We look for an effective hole mass of 2.0 mₑ, within 0.1 mₑ, among 12 crystals that contain aluminium, calculating one candidate at a time with SCAN in VASP 6.6.1. We start from the minimum direct gap values of the candidates, which come from earlier calculations:

| candidate | structure | minimum direct gap (eV) |
|---|---|---|
| Al2AsP | Pmn2_1 | 2.018 |
| AlInAsP | P3m1 | 1.235 |
| LaLuAl2O6 | P-3m1 | 4.335 |
| Y3Al3Ga2N8 | Pm | 2.296 |
| ZrAlAg2BO6 | R3m | 1.558 |
| YAlO3 | P3m1 | 3.778 |
| Al2InAs3 | I-4m2 | 1.462 |
| LuAlO3 | R-3c | 3.976 |
| LuSc2AlO6 | P-6m2 | 4.047 |
| Al3GaInP5 | R3m | 1.697 |
| MgTiAl2O6 | P4/mmm | 1.070 |
| Al2GaInS6 | P-3m1 | 1.538 |

In earlier results for crystals that contain aluminium, the effective hole mass mostly rises with the minimum direct gap, so a larger minimum direct gap points to a larger effective hole mass. This guides our choice.

We start with LuAlO3. Its effective hole mass comes out as 1.0 mₑ. Since the value is too low, the next candidate has a larger minimum direct gap: LaLuAl2O6 with 4.335 eV, giving 2.0 mₑ. That matches 2.0 mₑ closely enough, and we have found our crystal.